We want the biaxial strain in the (111) plane that brings the in-plane stress of Sr2ZrTiO6 (Fm-3m) to −3.77 GPa, with a tolerance of 0.70 GPa. To find it, we run calculations with r2SCAN in VASP 6.6.1 at several settings. The available settings are limited to -2, -1, +1 and +2 %.

Our first try is at +1 %, and it comes out at 3.22 GPa. The current value is too high, and more stretching needs more tensile stress. Both together point to −1 % as the next setting. Running it gives −3.33 GPa. We are within the tolerance now, and the search stops.